**Target lattice parameter a for Nb3B2 (P4/mbm): a search over share of Nb replaced by Hf**

I search for the share of Nb replaced by Hf that brings the lattice parameter a of Nb3B2 (P4/mbm) to 6.387 Å ± 0.007 Å, calculating with PBEsol in VASP 6.6.1. The settings I can compute are limited to 0, 16.7, 50, 83.3 and 100 %.

My first run is at 100 %. It gives 6.407 Å. My first run used the setting at one end of the range, and its result came out too high. That leaves only settings on one side, so I ran 83.3 % next, which gives 6.373 Å. I stop here without a hit. The target, 6.387 Å, falls between the results for the adjacent settings 83.3 % and 100 %, and neither result is close enough. I record 83.3 % as the closest, with 6.373 Å, and a linear estimate of about 90 % for the point where 6.387 Å would be reached.